We want to know at which share of W replaced by Mo the formation energy of WSe3 (P4/ncc) reaches −0.074 eV/atom, within 0.005 eV/atom. We answer this with PBE+D3(BJ) calculations in the unnamed plane-wave code. Runs are available at 0, 25, 50, 75 and 100 % and at no other settings.

The first run, at 100 %, gives −0.122 eV/atom. With the starting setting at the edge of what is available and its result below the target, the search can only proceed in one direction. It moves to 50 %, where the calculation returns −0.073 eV/atom. With this result inside the tolerance, we stop after two runs.